### The biaxial strain in the (0001) plane required for a chosen mean nearest-neighbour distance in ZnHgSeS (R3m)

Question: at which biaxial strain in the (0001) plane does the mean nearest-neighbour distance of ZnHgSeS (R3m) reach 2.440 Å, within 0.001 Å? We answer it with calculations using PBEsol in the unnamed code. The available settings are -1, 0, +1 and +2 %. There are no runs at any other setting.

At +2 %, the result is 2.446 Å. Current value: too high. The physics says that stretching a crystal usually moves its atoms apart, so the next setting is 0 %, and it yields 2.432 Å. Draw a straight line through the last two points: it hits the target near +1.1 %. We take +1 %, the closest setting, and get 2.440 Å. That is within the tolerance, so the search stops here.

Here are all the runs from above, in the order they were done.

```
strain (%)  mean nearest-neighbour distance (Å)
2                                         2.446
0                                         2.432
1                                         2.440
```